## Finding the strain along [111] under uniaxial stress that gives TiN (rock salt) a wanted uniaxial stress

We look for the strain along [111] under uniaxial stress that brings the uniaxial stress of TiN (rock salt) to -9.27 GPa, allowing a deviation of 0.90 GPa. The runs are r2SCAN calculations carried out in the unnamed plane-wave code. Calculations are available only at -2, -1, +1 and +2 %, so the answer has to be chosen from among these settings.

At +1 %, the first run gives a value of 4.47 GPa. The result up to now is too high. It is known that more stretching needs more tensile stress, so the setting should be changed in that sense, and we therefore try -1 %, obtaining -4.52 GPa.

The linear estimate from the last two runs is about -2.1 %, so the next run is at the nearest available setting, -2 %. It gives -9.11 GPa. Since this lies within the tolerance of the target value, we stop here, having made three runs in total.